### Search for the pressure that sets the density of ZrO2 (P4_2/nmc)

At what pressure does the density of ZrO2 (P4_2/nmc) reach 6.453 g/cm³, within 0.030 g/cm³? Calculations with r2SCAN in VASP are used to answer this. Calculations are available only at 0, 5, 10, 15 and 20 GPa.

The first run, at 0 GPa, gives 6.032 g/cm³.

Given that pressure raises the density and that the present value is too low, the next run uses 10 GPa. Its result is 6.326 g/cm³.

From a linear estimate through the last two points, the target lies at about 14.3 GPa. The run at the nearest available setting, 15 GPa, gives 6.455 g/cm³.

The target value 6.453 g/cm³ is reached within the tolerance, which ends the search.

The following table collects every run described above, ordered as they were carried out.

| pressure (GPa) | density (g/cm³) |
|---|---|
| 0 | 6.032 |
| 10 | 6.326 |
| 15 | 6.455 |